For AlP (zinc blende), the question is which biaxial strain in the (110) plane gives a mean nearest-neighbour distance of 2.371 Å, to within 0.001 Å. It is answered with WC calculations in ABINIT 10.8.3. Runs can be performed only at -1, -0.5, 0, +0.5 and +1 %.

A first run at -0.5 % yields 2.363 Å.

Because stretching a crystal usually moves its atoms apart, a value that is too low points towards 0 %. That setting yields 2.370 Å. The result is close enough to the target, and no further runs are needed.